This search finds the strain along [010] under uniaxial stress for which the uniaxial stress of PbZrO3 (Amm2) equals 2.04 GPa within 0.40 GPa. Calculations: r2SCAN, VASP. We can only run the calculations at -2, -1, +1 and +2 %.

Starting at −2 % yields −3.79 GPa. The value so far is too low. Since more stretching needs more tensile stress, the next setting is +1 %. It gives 1.89 GPa. The value is close enough. The search ends after two runs.